# Identification of a crystal with a target minimum direct gap among crystals that contain selenium

Calculations with LDA in SIESTA 5.4.2 are used to search 12 crystals that contain selenium for one with a minimum direct gap of 0.274 eV, within 0.050 eV. Only one candidate is calculated at a time. Prior to these calculations, each crystal structure was relaxed with PBEsol.

Values of mean atomic mass, already available for all candidates, are listed here.

| candidate | structure | mean atomic mass (u) |
|---|---|---|
| GeSnTeSe | R3m | 99.5 |
| ZnCd3Se2S2 | Cm | 78.1 |
| CaPb3Se2S2 | P4/mmm | 110.5 |
| MgZnSe2 | P3m1 | 61.9 |
| Zn3Pb3SeS5 | P3m1 | 88.1 |
| Sn4TeSe4S3 | P3m1 | 84.5 |
| ZrSe2 | P2_1/c | 83.1 |
| Cs2Pt3Se2S2 | Fmm2 | 119.2 |
| WSe3 | P4/mbm | 105.2 |
| Pb2SeS | R-3m | 131.4 |
| Ca2YInSe5 | Cmc2_1 | 75.4 |
| Rb2GeSe3 | C2/m | 80.1 |

Earlier results for crystals that contain selenium show a tendency for a higher mean atomic mass to go with a smaller minimum direct gap, and this tendency guides the search. The first candidate is Sn4TeSe4S3, and its minimum direct gap is found to be 0.599 eV. This is too high, so a crystal with a higher mean atomic mass is taken next: GeSnTeSe, whose mean atomic mass is 99.5 u. It gives 0.294 eV. This crystal meets the target within the tolerance, and no further candidates are examined after two runs.